Finding the pressure for a set effective hole mass in AlBN2 (Pmm2)

The task is to find the pressure that brings the effective hole mass of AlBN2 (Pmm2) to 1.398 mₑ, within 0.030 mₑ. Each run uses r2SCAN in the unnamed plane-wave code. The crystal structures come from an earlier relaxation with a different method, r2SCAN+rVV10. Only the settings 0, 1.5, 3, 4.5 and 6 GPa are available for this search.

A first run at 0 GPa returns 1.802 mₑ. The first result, from a setting at the end of the range, lies above the target. The remaining settings all lie on one side, and the search picks 3 GPa from them. This run returns 1.266 mₑ. Since the results at 0 GPa and 3 GPa bracket the target, the search continues at 1.5 GPa, between the two. This gives 1.400 mₑ. The value falls within the tolerance of the target, which ends the search. Between the runs, interpolation gives about 1.52 GPa for exactly 1.398 mₑ.